Runs with HSE06+D3 in VASP are used to find the pressure at which MoH3F3 (R3m) reaches a volume per atom of 7.714 Å³. A deviation of up to 0.040 Å³ is accepted. We can run at 0, 4, 8 and 12 GPa. No other settings are possible.

The first run, at 0 GPa, gives 8.286 Å³. The value so far is too high. We know that pressure lowers the volume per atom. This points to 8 GPa as the next setting. It gives 7.710 Å³. The tolerance is met, so the search ends. It took two runs in total.